The aim is to find which of 11 crystals of space group F-43m has a maximum zone-centre phonon frequency without LO shift of 179.6 cm⁻¹, within 30.0 cm⁻¹. The maximum zone-centre phonon frequency without LO shift is calculated for one candidate at a time with SevenNet-0 in SevenNet.

Below, the table lists the mean atomic mass of each candidate, which is already known.

| candidate | mean atomic mass (u) |
|---|---|
| SnSiO4 | 35 |
| TiNbFe4 | 61 |
| TaNbMo4 | 110 |
| SrLaCuTeO6 | 51 |
| AlCu2Ag | 65 |
| VMnAlCo | 48 |
| Zn2GaPt | 99 |
| BaCaMgTeO6 | 43 |
| TaNbV4 | 80 |
| Li4NiF7 | 18 |
| LaScTiSnO6 | 45 |

The next candidate was chosen using a trend from earlier results for crystals of space group F-43m: a higher mean atomic mass mostly goes with a lower maximum zone-centre phonon frequency without LO shift.

Starting with Li4NiF7, the calculated maximum zone-centre phonon frequency without LO shift is 544.5 cm⁻¹. The result is above the target, so we choose a crystal with a higher mean atomic mass, namely SrLaCuTeO6 (51 u). It gives 542.3 cm⁻¹. Because this is too high, we move to a higher mean atomic mass and calculate TaNbV4, whose mean atomic mass is 80 u. This gives 164.4 cm⁻¹. The search stopped here, since this crystal gives the required value within the tolerance.